Among 12 aluminium-doped crystals, the one with a substitution energy of 0.84 eV, within 0.09 eV, was sought by calculating one candidate after another with PBEsol in GPAW 26.7.0.

For each candidate, the change in volume per atom is already known from previous calculations and is shown below.

```
candidate,crystal structure,defect,change in volume (%)
ZnCd5Se6,R3,"Al-doped, cell of 24 atoms",-0.1
Si3Ge,C2/m,"Al-doped, cell of 32 atoms",0.4
Be4GaRe,F-43m,"Al-doped, cell of 24 atoms",-0.3
SiSnC,P3m1,"Al-doped, cell of 24 atoms",-2.5
CoSi2,R-3m,"Al-doped, −2.25% biaxial strain in the (111) plane, cell of 24 atoms",2.4
NbSi2,I4/mmm,"Al-doped, cell of 27 atoms",0.7
Si3Sn,P-4m2,"Al-doped, cell of 32 atoms",-1.1
Si6Ge5C,P3m1,"Al-doped, cell of 36 atoms",0.4
SiGe,Cm,"Al-doped, cell of 36 atoms",0.6
SiGe2Sn,R3m,"Al-doped, cell of 28 atoms",-1.6
Cu2ZnSnSe4,I-4,"Al-doped, cell of 32 atoms",-1.8
Hf3Ge2,P4/mbm,"Al-doped, cell of 30 atoms",0.4
```

Among aluminium-doped crystals, a larger change in volume per atom has mostly gone along with a higher substitution energy in earlier results, which served as a guide in this search. The search begins with Al-doped Si6Ge5C, which gives a substitution energy of 0.53 eV. The value is too low, which points to a crystal with a larger change in volume per atom, and Al-doped SiGe, whose change in volume per atom is 0.6 %, yields 0.59 eV. Being too low, the result leads to Al-doped NbSi2, a candidate with a larger change in volume per atom of 0.7 %. Its calculation gives 0.82 eV. This is the crystal that was sought, and the search ends here.